Dependence of the lattice parameter c of Mo2C (Pbcn) on pressure

The search described here concerns the pressure at which the lattice parameter c of Mo2C (Pbcn) attains 5.203 Å, allowing a deviation of 0.002 Å. It relies on calculations with PBE, run in SIESTA. The set of permitted settings comprises 0, 2.5, 5 and 7.5 GPa and nothing beyond these.

The starting point is 0 GPa, which gives 5.232 Å. It is known that pressure usually shortens the lattice parameters. As the value at this stage is too high, the search proceeds to 2.5 GPa, which gives 5.217 Å. A linear estimate based on the last two results places the target near 4.8 GPa. The run is therefore made at 5 GPa, the closest available setting, and yields 5.203 Å. This agrees with the target within the tolerance, so no further calculation is required.